# GaInAs2 (R3m): volume per atom as controlled by biaxial strain in the (0001) plane

Using PBE in CP2K 2026.2, the biaxial strain in the (0001) plane was adjusted from run to run to bring the volume per atom of GaInAs2 (R3m) to 27.980 Å³, within 0.070 Å³. The available settings are limited to 0, +1.2, +2.4 and +3.6 %.

A first calculation at 0 % returns 26.977 Å³.

The value so far is too low. Since stretching a crystal usually gives it more volume, the next run used +2.4 %, which gave 27.948 Å³. The value is accepted, being within the tolerance, and the search ends.